Pressure needed for a chosen density in ZrHfPb2O6 (P4/mmm)

For ZrHfPb2O6 (P4/mmm), I need the pressure that brings the density to 9.084 g/cm³, within 0.020 g/cm³. The runs use PBE in ABINIT. I have no settings other than 0, 3, 6 and 9 GPa to work with.

I begin with 6 GPa and get 9.246 g/cm³. So far the result is too high. I know that pressure raises the density. That points to 0 GPa, and there I got 8.930 g/cm³. Drawing a straight line through the last two results, I expect the target at about 2.9 GPa. At 3 GPa, the nearest setting, the result is 9.092 g/cm³. This result is within the tolerance, so no further runs are needed.

For reference, I list the runs above in chronological order.

| pressure (GPa) | density (g/cm³) |
|---|---|
| 6 | 9.246 |
| 0 | 8.930 |
| 3 | 9.092 |